At which biaxial strain in the (0001) plane does the strain normal to the plane of Co2Ni2RuSi10 (R-3m) reach -0.70 %, within 0.10 %? We answer this with PBE calculations in VASP. Only the settings -2, -1, +1 and +2 % are available for runs.

We start at +2 % and obtain -1.48 %. The value so far is too low. Since a crystal that is stretched in a plane usually gets thinner across it, the next run uses -1 %. It gives 0.60 %. A straight line through the last two points hits the target at about +0.9 %. At +1 %, the closest available, we obtain -0.65 %. This meets the target of -0.70 % within the tolerance, and the search stops.